The task: find the biaxial strain in the (100) plane at which Al3BAs4 (Amm2) has a volume per atom of 20.08 Å³, to within 0.07 Å³. Each run is a PBEsol calculation in VASP. Only the settings -1.5, 0, +1.5 and +3 % are available for runs.

The search begins at 0 %, which gives 20.51 Å³.

Because stretching a crystal usually gives it more volume, a value that is too high points to −1.5 %. That run gives 20.10 Å³.

This meets the target within the tolerance, and the search ends.